## Finding the right biaxial strain in the (001) plane for a target density in NbMnAlCo (F-43m)

At which biaxial strain in the (001) plane does the density of NbMnAlCo (F-43m) come to 7.94 g/cm³, within 0.01 g/cm³? I tried to answer this with LDA calculations in SIESTA 5.4.2. Only the following settings could be computed: -1.5, -1, -0.5 and 0 %.

The first calculation, at 0 %, comes out at 7.81 g/cm³. So far the value was too low. It is well established that stretching a crystal usually lowers its density, so the next setting to try was −1 %, and it gave 7.90 g/cm³. By a straight line through the last two points, the target should lie around −1.44 %. At −1.5 %, the nearest setting, the result is 7.94 g/cm³. That result lies within the tolerance, so three runs were all it took.